This entry records a search for the pressure at which SiO2 (rutile) has a minimum direct gap of 8.23 eV, to within 0.02 eV. All runs use G0W0@PBE in ABINIT. Prior to these calculations, all structures had been relaxed using PBEsol. The accessible settings are limited to 0, 2.5, 5 and 7.5 GPa, and the answer is therefore confined to these values.

Starting at 0 GPa, the calculation yielded 7.94 eV.

Because the first run was made at the extreme setting and its result was too low, the search can proceed in one direction only. The run at 5 GPa followed and gave 8.24 eV.

The result agrees with the target of 8.23 eV within the tolerance, so no further runs are needed. The search took two runs.

Interpolating between the runs, exactly 8.23 eV would be reached at about 4.83 GPa.